Searching crystals that contain copper for a given mean nearest-neighbour distance

The mean nearest-neighbour distance is to be 2.690 Å, within 0.010 Å, for one of 11 crystals that contain copper. Candidates are calculated singly with PBEsol, using SIESTA 5.4.2. Each candidate's mean atomic mass is already available and is listed here.

```
candidate    structure  mean atomic mass (u)
ZnCu2SnSe3S         P1                  72.5
Al2Ni3Cu        P4/mmm                  48.9
CaCu2Si2        I4/mmm                  44.7
Co3Cu           P4/mmm                  60.1
CoCu2AuSn4        P3m1                 107.2
Cd4CuPt         P4/mmm                 118.0
SrCu5           P6/mmm                  67.6
SrCu2As2         P-3m1                  72.9
NiCuAgBi         F-43m                 109.8
GaCuO2        P6_3/mmc                  41.3
Al3Cu3Ag2         C2/m                  60.9
```

Earlier results suggest that, for crystals that contain copper, a higher mean atomic mass usually comes with a larger mean nearest-neighbour distance, so we choose accordingly.

1. First, SrCu5: 2.566 Å.
2. Too low, so SrCu2As2 is tried next, with its higher mean atomic mass of 72.9 u. Result: 2.546 Å.
3. For SrCu2As2 the value moved the wrong way, so the mean atomic mass is clearly not the only factor. The search carries on. Since the value falls short of the target, we choose a higher mean atomic mass: CoCu2AuSn4 (107.2 u), which gives 2.585 Å.
4. The result is too low, so a crystal with a higher mean atomic mass comes next: Cd4CuPt, with a mean atomic mass of 118.0 u. It gives 2.692 Å.

This crystal therefore meets the requirement, which ends the search.